I search 9 crystals of two elements for a band gap of 6.74 eV ± 0.20 eV, calculating one candidate after another with SCAN0 in VASP 6.6.1. All calculations start from structures relaxed with r2SCAN. The mean atomic mass is already known for each candidate, as listed below.

```
candidate    structure  mean atomic mass (u)
HgSe       zinc blende                 139.8
NaCl         rock salt                  29.2
Si7Ge             Amm2                  33.7
AlN           wurtzite                  20.5
GaN           wurtzite                  41.9
GeO2            rutile                  34.9
NaBr         rock salt                  51.4
Si7Sn             Amm2                  39.4
CdS        zinc blende                  72.2
```

Earlier results for crystals of two elements show that those with a higher mean atomic mass mostly have a smaller band gap. I use this to guide the choice. I start with Si7Ge, which gives 1.86 eV. Since the value falls short, I move to a lower mean atomic mass and choose AlN (20.5 u). The result is 6.74 eV. This crystal fits the requirement. Search complete.